# Using the thickness of a hydrogen-capped film with (100) faces to bring the electron affinity of Ge (P4_32_12) to a chosen value

What we set out to find was the thickness of a hydrogen-capped film with (100) faces that brought the electron affinity of Ge (P4_32_12) to 3.59 eV within 0.01 eV, using rMS-RPBEl calculations in VASP 6.6.1. The geometries came from an earlier relaxation with r2SCAN. Only the settings 5.9, 8.9, 11.9 and 14.8 Å are admissible for the calculations.

At 11.9 Å, the starting point, the calculation gave 3.68 eV. Since the result was too high and one run said nothing about the direction, the next run went at 8.9 Å. It came out at 3.67 eV. The last change helped but fell short, so the next run went further, at 5.9 Å, and gave 3.59 eV. That was within the tolerance, so we stopped there.

For reference, this is every run we made, listed in the order we made them.

| thickness (Å) | electron affinity (eV) |
|---|---|
| 11.9 | 3.68 |
| 8.9 | 3.67 |
| 5.9 | 3.59 |